### Screening crystals of space group P-43m that contain oxygen by density

Target: density of 5.046 g/cm³, tolerance 0.300 g/cm³, among 11 crystals of space group P-43m that contain oxygen. Density is computed per candidate, using PBE in VASP 6.6.1.

Mean atomic mass is already known for all candidates:

\begin{tabular}{lr}
\hline
candidate & mean atomic mass (u) \\
\hline
Hf4H7O & 61.4 \\
Hf4SiGe3O16 & 50.7 \\
Hf3TiO8 & 59.3 \\
Hf4Si3GeO16 & 47.0 \\
ZnCd3O4 & 58.3 \\
Zr3TiO8 & 37.5 \\
Na5Li3O4 & 16.6 \\
Zn4SO3 & 42.7 \\
Hf3SnO8 & 65.2 \\
Zr4H7O & 32.3 \\
Li3SbO4 & 25.8 \\
\hline
\end{tabular}

The choice follows a trend seen before in crystals of space group P-43m that contain oxygen. A higher mean atomic mass there mostly means a higher density.

The first crystal calculated is Li3SbO4, with a density of 2.142 g/cm³.

Result too low. Next candidate Zn4SO3, mean atomic mass 42.7 u, higher than before. Result 5.037 g/cm³.

Target met. This crystal ends the search after two runs.